**Which of the crystals that contain lanthanum reaches a given elastic constant C12**

Which of 13 crystals that contain lanthanum has an elastic constant C12 of 51 GPa, within 3 GPa? This is answered by calculating the elastic constant C12 of one candidate at a time, with PBE in VASP. Previous calculations provide the mean nearest-neighbour distance of each candidate. They are summarised in the table below.

| candidate | mean nearest-neighbour distance (Å) |
|---|---|
| La2PN (P4/mmm) | 2.862 |
| LaH2Cl (P6/mmm) | 2.503 |
| LaZn (CsCl type) | 3.259 |
| LaH2 (fluorite) | 2.449 |
| KLaSn2O6 (Fm-3m) | 2.219 |
| NaCaLaBr6 (P312) | 2.957 |
| La4Se3S (Pm-3m) | 3.025 |
| KLaHf2O6 (Fm-3m) | 2.235 |
| La3InSi (Pm-3m) | 3.085 |
| LaTaSi2O8 (I-4m2) | 1.755 |
| LaIn2N3 (P-3m1) | 2.441 |
| NaLaSn2O6 (P4/mmm) | 2.198 |
| La2SnPbO6 (R-3) | 2.207 |

Among crystals that contain lanthanum, earlier results suggest that the elastic constant C12 mostly falls as the mean nearest-neighbour distance rises. The search uses this to choose the next candidate. The search starts with KLaSn2O6, whose elastic constant C12 turns out to be 81 GPa. To bring the result down, the search picks a crystal with a larger mean nearest-neighbour distance: LaH2Cl (2.503 Å). It gives 26 GPa. A linear estimate from the last two results places the target near a mean nearest-neighbour distance of 2.374 Å. The closest remaining candidate is LaIn2N3, at 2.441 Å. It gives 98 GPa. That is above the target. The next candidate therefore has a larger mean nearest-neighbour distance: LaH2, at 2.449 Å, which gives 49 GPa. This crystal meets the target of 51 GPa, which ends the search.